Density as a selection criterion within crystals that contain silicon

Among 10 crystals that contain silicon, which has a density of 11.5 g/cm³, within 0.3 g/cm³? To find out, we calculated the density of one candidate at a time with SCAN in VASP. The following table gives the known mean atomic mass of each candidate.

| candidate | structure | mean atomic mass (u) |
|---|---|---|
| ZrTaNbSi6 | P2 | 59 |
| SiO2 | P3_221 | 20 |
| Ta2SiC | Pmm2 | 100 |
| WSi2 | P6_222 | 80 |
| Si5C | P3m1 | 25 |
| SiSn | zinc blende | 73 |
| Si2C | I4_1/amd | 23 |
| MgCd7Si4 | P-43m | 77 |
| ZrHfSiGeO8 | I-4m2 | 42 |
| Si3C | P-3m1 | 24 |

Among crystals that contain silicon, a higher mean atomic mass mostly goes with a higher density, according to earlier results. This guides which candidate to try next. For the first candidate, Si2C, the calculation yields a density of 2.9 g/cm³. This is too low, so the next candidate should have a higher mean atomic mass. We chose WSi2, with a mean atomic mass of 80 u, which gives 10.1 g/cm³. A straight line through the last two results puts the target at a mean atomic mass of about 91 u. Of the candidates left, Ta2SiC comes nearest (100 u), and it gives 11.7 g/cm³. This crystal therefore meets the requirement, and no further candidates need to be calculated.